Using PBE in GPAW, we search for the share of Ga replaced by In that brings the band gap of AlGa5Se6 (single layer) to 1.66 eV, accepting any result within 0.02 eV. We can run the calculation at 0, 20, 60, 80 and 100 %, but not at settings between these values.

The search begins at 20 %, with a result of 1.79 eV.

That is too high, and one run does not tell us which way to go, so we made a second run at 80 %. It gives 1.65 eV.

We stop here. At 80 % the result is 1.65 eV, close enough to 1.66 eV, and two runs were needed.

An interpolation between the runs puts the exact value of 1.66 eV at about 75.7 %.